### Selecting a crystal by formation energy from crystals that contain aluminium

This section looks among 10 crystals that contain aluminium for one whose formation energy lies within 0.10 eV/atom of -2.86 eV/atom. Each candidate was calculated in turn with PBE+U in VASP.

The table below lists the volume per atom of each candidate, taken from earlier calculations.

| candidate | volume per atom (Å³) |
|---|---|
| Al2Ni2Sb2O9 (Pbam) | 13.11 |
| Gd5Al2Ru3 (I2_13) | 23.02 |
| AlTlNiF6 (P-31c) | 13.04 |
| Al2Co2Bi2O9 (Pbam) | 12.16 |
| Al4CoO7 (C2/c) | 11.66 |
| Eu2Al5Ni3 (Ibam) | 18.01 |
| AlTl2NiF7 (Imma) | 15.05 |
| EuAl2NiPt8 (I4_1/amd) | 16.73 |
| Gd2ErAl9Ni6 (P6/mmm) | 15.99 |
| Cr3AlFe2O8 (C2) | 10.83 |

For crystals that contain aluminium, earlier results indicate that the formation energy is mostly higher where the volume per atom is larger. I chose the candidates accordingly.

A first calculation for Gd5Al2Ru3 gave -0.41 eV/atom. The value was too high. AlTl2NiF7 has a smaller volume per atom (15.05 Å³) and gave -2.79 eV/atom. That places the crystal within the tolerance, and the search among the candidates ended there.